## Finding the biaxial strain in the (0001) plane that gives WMoC2 (P6_3/mmc) the wanted volume per atom

Goal: find the biaxial strain in the (0001) plane at which the volume per atom of WMoC2 (P6_3/mmc) reaches 10.43 Å³, within 0.02 Å³. Calculations with PBEsol in VASP answer this. Runs are possible only at -1.5, -0.75, 0, +0.75 and +1.5 %.

First run at 0 % gives 10.30 Å³. Next run: +0.75 %, chosen because the value is too low and stretching a crystal usually gives it more volume. It gives 10.42 Å³. Close enough to 10.43 Å³, and the search stops here.